Screening crystals of space group R3 for a chosen value of minimum direct gap

The question is which of 14 crystals of space group R3 has a minimum direct gap of 4.513 eV to within 0.200 eV. The minimum direct gap is obtained candidate by candidate from B3LYP calculations in VASP. The geometries were taken from an earlier relaxation with PBEsol, a method different from the one used here.

The table below gives the mean atomic mass of each candidate, which is already known.

```
candidate  mean atomic mass (u)
La3ScO6                    55.8
Sc2AlGaS6                  37.9
Y2ScAlO6                   34.6
Pt3TeO6                    80.9
ScAlIn2O6                  39.8
YAlIn2O6                   44.2
Hf3Si3N8                   52.3
ScGaBi2O6                  62.9
Si3Pb3N8                   58.4
AlGaBi2O6                  61.1
Sc2AlGaO6                  28.3
AlGaIn2O6                  42.2
ScAlGa2O6                  30.7
LuAlIn2O6                  52.8
```

Among crystals of space group R3, a higher mean atomic mass has mostly gone together with a smaller minimum direct gap in earlier results. This trend, which we apply only within crystals of space group R3, guides our choice.

We start with Si3Pb3N8 and obtain a minimum direct gap of 1.881 eV.

The result is too low, so we pick Y2ScAlO6, which has a lower mean atomic mass of 34.6 u. Its calculation gives 6.789 eV.

A straight line through the last two results puts the target at a mean atomic mass of about 45.6 u. Of the candidates left, YAlIn2O6 comes nearest with 44.2 u, and it gives 4.754 eV.

Since the result is above the target, we turn to a crystal with a higher mean atomic mass, namely Hf3Si3N8 (52.3 u). It gives 4.426 eV.

We have therefore found the crystal in question and can stop here.